The question is which of 9 cadmium-doped crystals has a change in volume per atom of 1.204 %, within 0.070 %. The change in volume per atom is calculated for one candidate at a time with PET-OMAD-S in UPET.

From earlier calculations, the following values of distance to the site's neighbours are available for the candidates:

```
candidate,crystal structure,defect,mean distance to neighbours (Å)
AlAs,rock salt,"Cd-doped, cell of 32 atoms",2.7347
Ga3AlAs4,Cm,"Cd-doped, cell of 32 atoms",2.5736
MgAl2Cu,Cmcm,"Cd-doped, cell of 32 atoms",2.8835
TiNbAlC,P-6m2,"Cd-doped, cell of 32 atoms",2.9872
Ti2ZnPd,P4/mmm,"Cd-doped, −1% biaxial strain in the (001) plane, cell of 32 atoms",2.8960
GaAlP2,P3m1,"Cd-doped, cell of 36 atoms",2.4932
InAuTe2,P3m1,"Cd-doped, cell of 36 atoms",2.8497
Ti2InN,P6_3/mmc,"Cd-doped, cell of 32 atoms",3.0025
CsBi2,cubic Laves,"Cd-doped, cell of 24 atoms",3.3295
```

For cadmium-doped crystals, earlier results indicate that the change in volume per atom is mostly smaller when the distance to the site's neighbours is larger. This trend was applied when selecting candidates.

Cd-doped Ti2InN is calculated first, and its change in volume per atom comes out as -0.186 %.

With the result below the target, Cd-doped Ga3AlAs4 is calculated next, as its distance to the site's neighbours of 2.5736 Å is smaller. This yields 1.216 %.

Since the result lies within the tolerance of the target, the search among the crystals is ended here, after two runs.